Identifying a crystal with a specified band gap among crystals of four elements

We sought the crystal among 10 crystals of four elements whose band gap is 3.61 eV, within 0.10 eV. The band gap was calculated for one candidate at a time with PBE0 in VASP. Before these calculations, the structures were relaxed with PBEsol, which is a different method.

For all candidates, the mean atomic mass is known in advance, as listed below.

| candidate | mean atomic mass (u) |
|---|---|
| In6SbAsP4 (Cm) | 84 |
| ZrSi4GeN8 (Pm) | 28 |
| Ba3Zr2Nb2O12 (R-3m) | 51 |
| InGaZnO4 (R3m) | 45 |
| Sr2ZrTiO6 (P4/mcc) | 41 |
| MgTi2GeO6 (R3) | 29 |
| Al5SbAsP3 (Pm) | 42 |
| AlInSbAs (Pmm2) | 85 |
| Sc2AlBiO6 (P-6m2) | 42 |
| NaLiHgTe2 (P-4m2) | 97 |

In earlier results for crystals of four elements, crystals whose mean atomic mass is higher mostly have a smaller band gap. We rely on this trend when selecting candidates.

We started with In6SbAsP4, which gave 1.57 eV.

Since the value was below the target, we chose a crystal with a lower mean atomic mass. The choice was InGaZnO4, at 45 u, which gave 3.64 eV.

It is therefore the crystal that was looked for. The search required two runs.